Locating a chosen net spin moment per atom among crystals of space group P3m1

Among 11 crystals of space group P3m1, we seek one with a net spin moment per atom of 0.261 μB within 0.050 μB. The calculations use PBE as implemented in SIESTA, one candidate at a time. The crystal structures were relaxed beforehand with PBEsol.

Known values of the density of states near the Fermi level, from earlier calculations, are listed for each candidate in the table.

| candidate | DOS within 0.2 eV of the Fermi level (states/eV per atom) |
|---|---|
| FeNiSbBr | 1.27 |
| FeNiSbCl | 0.71 |
| InCo3CuAg | 1.40 |
| Zn3CuO4 | 0.41 |
| Ti2Sn2Pb3C3 | 0.73 |
| FeNiSbI | 1.05 |
| Fe3Ni2Pt | 0.80 |
| FeCoPt | 1.14 |
| VGaGeC | 0.60 |
| Co3NiSiPb | 1.14 |
| Fe2Co5Pt3 | 1.11 |

Previous results on crystals of space group P3m1 indicate that the net spin moment per atom is mostly larger where the density of states near the Fermi level is higher. The search relies on this trend.

Our first candidate, FeCoPt, yields 1.572 μB. The value lies above the target, so we move to a lower density of states near the Fermi level. Zn3CuO4 has 0.41 states/eV per atom and gives 0.000 μB. A linear estimate from the last two results suggests a density of states near the Fermi level near 0.53 states/eV per atom. The closest remaining candidate is VGaGeC, with 0.60 states/eV per atom. Its result is 0.233 μB. This lies within the tolerance, so this crystal is the one looked for.